### Screening of crystals that contain vanadium by density of states near the Fermi level

Which of 10 crystals that contain vanadium has a density of states near the Fermi level of 0.50 states/eV per atom, within 0.02 states/eV per atom? The density of states near the Fermi level is calculated with MS-PBEl in VASP 6.6.1 for one candidate at a time. The mean nearest-neighbour distance of the candidates, as obtained in earlier calculations, is summarised in the following table.

```
candidate  structure  mean nearest-neighbour distance (Å)
V6CN2          P-31m                                 1.99
Ti2VSi2       P4/mbm                                 2.46
V2Sn          I4/mmm                                 2.64
V3WSi2C2        P3m1                                 2.18
V2GaC           R-3m                                 2.19
V2Ga          I4/mmm                                 2.58
V2Si3Ge         Amm2                                 2.57
V2Al          I4/mmm                                 2.58
VW              Cmmm                                 2.63
V3Ga2WC2        P3m1                                 2.20
```

The choice of candidates is guided by earlier results for crystals that contain vanadium, in which a larger mean nearest-neighbour distance mostly coincides with a higher density of states near the Fermi level.

First, V2Ga is calculated, giving a density of states near the Fermi level of 0.91 states/eV per atom. The result lies above the target. The search therefore moves to V6CN2, whose mean nearest-neighbour distance is smaller at 1.99 Å, and obtains 0.49 states/eV per atom. This crystal fulfils the condition, which concludes the search.